Adjustment of strain along [010] under uniaxial stress to reach a target density in Pt2SiGe (Pmc2_1)

For Pt2SiGe (Pmc2_1), the strain along [010] under uniaxial stress is sought at which the density equals 12.77 g/cm³ within a tolerance of 0.01 g/cm³. The density is calculated with PBE using VASP. Calculations are available only at -4.5, -3, -1.5 and 0 %.

The search begins at 0 %, where the result is 12.61 g/cm³. So far the result is too low. It is known that stretching a crystal usually lowers its density. The search therefore moves to −1.5 %, and the result there is 12.67 g/cm³. A linear estimate from the last two runs places the target at about −4.0 %. The run is made at −4.5 %, the nearest available setting, and gives 12.77 g/cm³. The result meets the target of 12.77 g/cm³ within the tolerance, so the search stops after three runs.